## Tuning the density of HfSn3O8 (P2) by varying the pressure

The aim of this part was to find the pressure at which the density of HfSn3O8 (P2) reached 8.09 g/cm³, within 0.02 g/cm³. To answer this, calculations were run with r2SCAN in VASP 6.6.1. Runs were possible only at the settings 0, 3, 6 and 12 GPa, so the calculations were limited to these values.

I started at 0 GPa, which gave 7.65 g/cm³. At this point the value was too low. From physics, pressure raises the density. Following this, 3 GPa was run next and gave 7.76 g/cm³. A straight line through the last two runs reached the target at about 12.0 GPa. The nearest available setting was 12 GPa, which gave 8.09 g/cm³. This met the target of 8.09 g/cm³ within the tolerance, so the search was complete.

The following table summarises the runs described above in the order in which they were performed.

```json
[
  {"pressure (GPa)": 0, "density (g/cm³)": 7.65},
  {"pressure (GPa)": 3, "density (g/cm³)": 7.76},
  {"pressure (GPa)": 12, "density (g/cm³)": 8.09}
]
```